This search looks for the biaxial strain in the (0001) plane at which the band gap of NiO2 (P-3m1) hits 2.28 eV to within 0.02 eV, using HSE06 as implemented in the unnamed plane-wave code. The crystal structures were relaxed beforehand with PBE+D3(BJ), not with the method used for these values. Only -1.5, -0.75, 0, +0.75 and +1.5 % are available as settings for a run.

Starting point: +1.5 %, which gives 2.18 eV. The first run sat at one end of the available range and came out too low, so only settings on one side remain. The next run uses 0 % and gives 2.36 eV.

A linear estimate from the last two runs points to about +0.67 %. We run at the closest available setting, +0.75 %, and get 2.27 eV. This is within the tolerance, and the search is complete after three runs.